# Screening nitrogen-doped crystals that contain carbon by their substitution energy

Our goal is a substitution energy of -0.44 eV, within 0.06 eV, and the candidates are 10 nitrogen-doped crystals that contain carbon. Each is calculated separately with PET-OMat-S using UPET.

Earlier calculations give the change in volume per atom of each candidate, and these values are listed in the table below.

| candidate | crystal structure | defect | change in volume (%) |
|---|---|---|---|
| HfSiC2 | Cm | N-doped, cell of 32 atoms | -0.657 |
| Si2GeSnC2 | P3m1 | N-doped, cell of 24 atoms | -0.086 |
| TaSiC2 | P6_3mc | N-doped, cell of 32 atoms | -0.821 |
| Nb4C3 | R-3m | N-doped, cell of 28 atoms | -0.193 |
| Si3GeC2 | C222_1 | N-doped, cell of 24 atoms | -0.355 |
| Si5C | I-4m2 | N-doped, cell of 30 atoms | -0.108 |
| TiMoC2 | R-3m | N-doped, cell of 28 atoms | 0.030 |
| Ti3C2F | P-4m2 | N-doped, cell of 24 atoms | -0.832 |
| HfMoC | P31m | N-doped, cell of 27 atoms | -0.384 |
| LaC2 | I4/mmm | N-doped, cell of 24 atoms | -0.867 |

The choice of candidates is guided by what earlier results show for nitrogen-doped crystals that contain carbon, namely that those with a larger change in volume per atom mostly have a higher substitution energy.

1. The first candidate is N-doped TaSiC2, and its substitution energy comes out as -1.34 eV.
2. Because the last value is too low, the next candidate should have a larger change in volume per atom. N-doped Si3GeC2, at -0.355 %, is chosen and yields -0.45 eV.

With that, the search is over, since this crystal matches the target within the tolerance after two runs.